Our goal was an electron affinity of 1.909 eV, within 0.009 eV, for AlCl3 (C2/m). The question was which number of layers gave this, and we found out by calculation with PBE+D3(BJ) in GPAW 26.7.0. We could only run calculations at 1, 2, 3 and 5 layers, so we limited the search to these settings.

We began with a run at 5 layers, which gave 2.089 eV. We had started at one end of the range, and the result there was already too high. Because no setting lay further out on that side, the search could only continue in the other direction. The next run used 3 layers and returned 2.059 eV. That step was in the right direction but too short, so we continued to 1 layer. It gave 1.907 eV. That was close enough, and the search ended here.